Setting the density of NbSiC2 (P3m1) by strain along [0001] under uniaxial stress

At which strain along [0001] under uniaxial stress does the density of NbSiC2 (P3m1) reach 5.04 g/cm³, within 0.01 g/cm³? Calculations with PBEsol in VASP answer this question. At present, runs can be set up at -2.4, -1.2, 0, +1.2 and +2.4 % only.

The first run, at 0 %, gives 4.99 g/cm³. Because stretching a crystal usually lowers its density, a value that is too low calls for a move toward -2.4 %. The run there gives 5.04 g/cm³. With this, the search is complete after two runs.